Search over pressure for a specified band gap of Na2SeO (P-6m2)

We require the pressure that brings the band gap of Na2SeO (P-6m2) to 1.29 eV (tolerance 0.01 eV). Runs were made with GPAW at the HSE06@PBE level. The geometries used here are those obtained from an earlier relaxation with PBE. The settings that can be calculated are 0, 2.5, 5 and 10 GPa. Values in between cannot be run.

The initial run was made at 0 GPa and gave 1.33 eV.

Because the first setting was at the edge of the range and its value was too high, the remaining settings all lie in one direction. 2.5 GPa follows and returns 1.29 eV.

The result is within tolerance of the target of 1.29 eV, and the search closes here.